Among 11 crystals of space group I4mm, we search for a formation energy of -3.010 eV/atom, with a tolerance of 0.090 eV/atom. The formation energy is calculated for one candidate after another, with LDA in CP2K. The following table gives the mean nearest-neighbour distance of every candidate, taken from earlier calculations.

```
candidate   mean nearest-neighbour distance (Å)
CaLaScO4                                 2.0179
ZnSnO2                                   2.0733
Mg4SnTe2S3                               2.6244
CdSnO2                                   2.1458
Ge4SnTe2S3                               2.5873
MgSn2PbO4                                2.0778
ZrTiAl6                                  2.7385
YScBN3                                   1.6568
ZrTiPb2O6                                2.0285
YScGaN3                                  2.1140
MoSiGe                                   2.5975
```

For crystals of space group I4mm, earlier results show that the mean nearest-neighbour distance and the formation energy mostly rise together. So a larger mean nearest-neighbour distance points to a higher formation energy. I chose candidates with this in mind. We start with MoSiGe. The result is -0.324 eV/atom. That value is too high. We move to a smaller mean nearest-neighbour distance and take CaLaScO4, whose mean nearest-neighbour distance is 2.0179 Å. The result is -2.991 eV/atom. It meets the target within the tolerance. The search needed two runs to find this crystal.